**Selecting from crystals that contain gallium by elastic constant C12**

The question here is which of 13 crystals that contain gallium has an elastic constant C12 of 39 GPa, within 6 GPa. The elastic constant C12 is calculated for one candidate at a time with HSE06 in the unnamed code. The following table gives the volume per atom of the candidates, taken from calculations made earlier.

```
candidate           volume per atom (Å³)
AlGaSe5 (I-4)                       25.4
Ga2CuAgSe4 (I-4)                    23.6
GaPd (CsCl type)                    14.7
HfZn3Ga3 (R-3m)                     18.2
LaAlGa (P-6m2)                      24.6
GaNi5P (P4/mmm)                     11.2
NbGaN2 (P3m1)                       12.4
Ba3GaO (Pm-3m)                      32.2
Ca2GaAgSe4 (I-42m)                  30.3
V2Ga (I4/mmm)                       13.6
GaRh5P (P4/mmm)                     13.7
LiGaSe2 (I-42d)                     23.4
GaIrO4 (I4_1md)                     10.2
```

Among crystals that contain gallium, earlier results show that those with a larger volume per atom mostly have a lower elastic constant C12. This guides the choice of the next candidate.

The first calculation, for GaNi5P, yields 163 GPa. Since the result lies above the target, a crystal with a larger volume per atom is taken next: LaAlGa, at 24.6 Å³, which gives 37 GPa. With this value the crystal meets the requirement, and no further candidates need to be calculated.